Among 13 crystals of space group Cc that contain sulfur, a crystal with a band gap of 0.98 eV, within 0.08 eV, is sought. Candidates are calculated one after the other with PBE in CP2K.

Values of mean nearest-neighbour distance from earlier calculations are given below for each candidate.

```
candidate,mean nearest-neighbour distance (Å)
ScBSO2,1.6192
AlAuSeS,2.3493
InHgAsS3,2.4501
HfAu2S3,2.3513
ScBS2O,1.7120
Au2SiS3,2.2210
Al2S3,2.2332
Au2SnS3,2.3657
Ga2SeS2,2.3524
AlAgSeS,2.3869
Au2PbS3,2.3946
AlCuSeS,2.3275
Zn4SnS6,2.3863
```

For crystals of space group Cc that contain sulfur, it is known from earlier results that a larger mean nearest-neighbour distance mostly goes with a smaller band gap. Candidates are chosen with this in mind.

1. A first calculation was made for Au2SiS3, giving 1.41 eV.
2. The last result lies above the target, which points to a crystal with a larger mean nearest-neighbour distance. Au2SnS3, at 2.3657 Å, produces 1.00 eV.

With this result, the crystal sought is identified, and the search is stopped.